Using PBEsol in VASP, we look for the pressure at which the lattice parameter a of Sn3Te2Se (P-3m1) comes to 4.3270 Å, with a tolerance of 0.0080 Å. We can only run the calculations at 0, 2, 4 and 8 GPa.

The first run, at 0 GPa, gives 4.3732 Å.

So far the result is too high. We know that pressure usually shortens the lattice parameters. This points to 4 GPa, which yields 4.2788 Å.

Drawing a straight line through the last two results, we place the target at about 2.0 GPa. At 2 GPa, the nearest setting we can use, the result is 4.3215 Å.

The result falls within the tolerance, so no further run is needed.